In this example, the question is at which number of layers the band gap of PbO (P4/nmm) reaches 1.681 eV, within 0.050 eV. To answer it, we run calculations with rev-vdW-DF2 in VASP. In this tutorial, the only settings we can run are 1, 2, 3 and 5 layers.

At 1 layer, the first run comes out at 2.514 eV.
At this point the search has one direction open: the first run used an end setting and its value was too high. So 3 layers is next, and it gives 1.713 eV.
This result is close enough to the target of 1.681 eV, and the search stops here after two runs.